We want to find the biaxial strain in the (010) plane at which In2Ir (Fddd) has an in-plane stress of 1.0 GPa, give or take 0.1 GPa. To get there, we run SevenNet-0 in SevenNet 0.13.0. Keep in mind that the choices are -1.6, -0.8, +0.8 and +1.6 %. We can't do a run at any other setting.

At -1.6 %, the result is -0.8 GPa.
The value so far is too low, and we know that more stretching needs more tensile stress. That points us to +0.8 %, which gives 0.4 GPa.
A straight line through the last two runs hits the target at about +2.00 %. The nearest setting we can use is +1.6 %, which gives 1.0 GPa.
That's within the tolerance of the target, so we can stop here.